## On the choice of biaxial strain in the (111) plane for a specified volume per atom in BaSrZr2O6 (Fm-3m)

Calculations with PBEsol, carried out in VASP 6.6.1, are used to find the biaxial strain in the (111) plane at which BaSrZr2O6 (Fm-3m) has a volume per atom of 14.570 Å³, to within 0.020 Å³. At settings other than -0.8, 0, +0.8 and +1.6 %, no runs could be done.

Starting at +1.6 %, one obtains 14.711 Å³. The current result is too high, and stretching a crystal usually gives it more volume. This fixes the side on which the next setting is chosen. At +0.8 % the calculation gives 14.569 Å³. This lies within the tolerance, and the search ends after two runs.